Which of 8 films with (110) faces had an electron affinity of 3.9 eV, within 0.1 eV? To find out, we calculated the electron affinity of one candidate at a time, using PBEsol in CP2K. As a first step, done beforehand, the crystal structures had been relaxed with r2SCAN.

The band gap of each candidate was already known from earlier calculations. We listed these values in the table below.

| candidate | crystal structure | film | band gap (eV) |
|---|---|---|---|
| HfO2(110) | I4_1/amd | 7.0 Å | 3.51 |
| TiNiGe(110) | half-Heusler | 11.9 Å | 0.16 |
| CsKF2(110) | P4/mmm | 5.7 Å | 4.48 |
| HfSi2C3(110) | Cmc2_1 | 5.0 Å | 0.97 |
| Li2SiO3(110) | Cmc2_1 | 9.3 Å | 4.29 |
| Sr2HfSiO6(110) | Fm-3m | 10.9 Å | 1.42 |
| Ca2AuN(110) | Cmcm | 3.4 Å | 0.57 |
| CdPb4Te5(110) | I4/m | 21.2 Å | 0.45 |

Among films with (110) faces, a larger band gap had mostly gone together with a smaller electron affinity in earlier results. This pattern helped us decide which candidate to try.

The first candidate was HfO2(110), and its electron affinity came out as 2.4 eV. Since the value was too low, the next candidate needed a smaller band gap. We took Sr2HfSiO6(110) (1.42 eV), which gave 3.9 eV. This was the crystal we had been looking for, so the search stopped here.